To find a band gap of 1.1 eV, within 0.1 eV, among 12 crystals of space group P3m1, I ran HSEsol calculations in VASP 6.6.1 for one candidate after another. Before these calculations, the structures were relaxed with a different method, PBE.

The mean atomic mass is already known for all candidates:

| candidate | mean atomic mass (u) |
|---|---|
| ZnCdTeSe | 96 |
| HgZnTe2 | 130 |
| Al2AsP | 40 |
| Zn2Hg2SeS3 | 88 |
| CdHgSeS | 106 |
| MgSnN2 | 43 |
| HgSnPN | 91 |
| Al2SbP | 52 |
| ZnCdHgTe3 | 127 |
| Zn2PbSeS2 | 80 |
| WMoTeO9 | 46 |
| HfTi3O8 | 38 |

Earlier results for crystals of space group P3m1 show that those with a higher mean atomic mass mostly have a smaller band gap, and this is used to guide the choice of candidates.

Starting with MgSnN2, the result is 0.5 eV. Too low, so HfTi3O8 was next, as its mean atomic mass of 38 u is lower. The result was 4.9 eV. That is too high, so the next candidate should have a higher mean atomic mass: Al2AsP, at 40 u. It gave 2.4 eV. After three runs, the search has not found a suitable crystal. The results and the guiding rule place the wanted mean atomic mass between 40 u and 43 u, yet no candidate left to try lies in that interval. The nearest value came from MgSnN2, with 0.5 eV.